### Finding the biaxial strain in the (001) plane that gives LaYTa2O8 (C2) a target volume per atom

Target: a volume per atom of 13.41 Å³ ± 0.02 Å³ for LaYTa2O8 (C2). The setting varied is biaxial strain in the (001) plane, and each run is a PBE calculation in the unnamed code. The available settings are limited to -0.75, 0, +0.75 and +1.5 %.

A first calculation at 0 % returns 13.31 Å³. It is known that stretching a crystal usually gives it more volume. As the value at this point was too low, +0.75 % was chosen next and returned 13.42 Å³. The value is accepted, being within the tolerance, and the search ends.